At what biaxial strain in its plane does the effective electron mass of WS2 (single layer) reach 0.296 mₑ, within 0.003 mₑ? Calculations with PBE in FLEUR answer this. Structures were relaxed beforehand with PBEsol. The settings that can be computed are -1, 0, +0.5 and +1 %.

The first run, at +1 %, gives 0.291 mₑ. The search began at the end of the range. That first value was too low. So the remaining settings all lie on one side. Next comes +0.5 %, which gives 0.298 mₑ. The result meets the target within the tolerance. No further runs are needed.